Problem: which of 8 crystals of two elements has a basal-plane Drude plasma energy of 6.8 eV, within 0.1 eV? I calculate the basal-plane Drude plasma energy with BEEF-vdW in VASP, one candidate at a time.

I start from the Fermi velocities found in earlier calculations, listed here for each candidate.

```
candidate  structure  mean Fermi velocity (×10⁵ m/s)
Ta2Ru         I4/mmm                             3.7
Zr2N       CdI2 type                             2.5
Cu2Rh      CdI2 type                             3.5
RuMo2         I4/mmm                             3.8
Cu2Ir      CdI2 type                             4.0
Hf2N       CdI2 type                             3.0
Nb2Ru         I4/mmm                             3.9
Ti2N       CdI2 type                             2.1
```

Among crystals of two elements, a higher Fermi velocity has mostly gone with a higher basal-plane Drude plasma energy in earlier results, and this guides my choice.

My first choice is Nb2Ru, which gives 5.7 eV. The result is below the target. Next I try Cu2Ir, whose Fermi velocity is higher (4.0 ×10⁵ m/s), and obtain 6.8 eV. This crystal is the answer, and I need no further candidates.